For HfSi (Pnma), find the strain along [100] under uniaxial stress that gives a density of 10.07 g/cm³, to within 0.01 g/cm³. You compute each setting with r2SCAN in VASP 6.6.1. You can run the calculation only at -2, -1, 0, +1 and +2 %.

The search begins at 0 %, which gives 10.16 g/cm³. The current value is too high. From physics we know that stretching a crystal usually lowers its density, so +1 % is the sensible next choice. It yields 10.11 g/cm³. A straight line through the two latest points meets the target at roughly +1.8 %. At +2 %, the nearest setting, the result is 10.07 g/cm³. That meets the target within the tolerance. The search ends here, after three runs.